**Tuning the mean nearest-neighbour distance of Mg2SnO4 (spinel) by pressure**

Mg2SnO4 (spinel): which pressure gives a mean nearest-neighbour distance of 1.971 Å, to within 0.002 Å? Calculations with LDA in CP2K should answer this. We are restricted to 0, 2.5, 5 and 10 GPa. Any other setting cannot be run.

The first calculation, at 0 GPa, comes out at 1.980 Å.

The result is too high, and pressure usually brings the atoms closer together. Moved to 5 GPa accordingly, which gives 1.963 Å.

Drawing a straight line through the last two points puts the target near 2.6 GPa. The closest setting on offer is 2.5 GPa. Result: 1.971 Å.

Inside the tolerance, so search finished. Total: three runs.